## Bi2SeO2 (I4/mmm): lattice parameter a controlled by share of Se replaced by Te

For Bi2SeO2 (I4/mmm), the share of Se replaced by Te is sought at which the lattice parameter a comes to 3.884 Å (within 0.001 Å). The runs use HSE06 in the unnamed plane-wave code. Runs are possible only at the following settings: 0, 7.69, 12.5 and 20 %.

A first run at 0 % yields 3.876 Å. Since the first run sat at one end of the range and came out too low, only the settings on the opposite side are left. 7.69 % is next and gives 3.884 Å. This matches the target of 3.884 Å within the tolerance, so the search ends after two runs.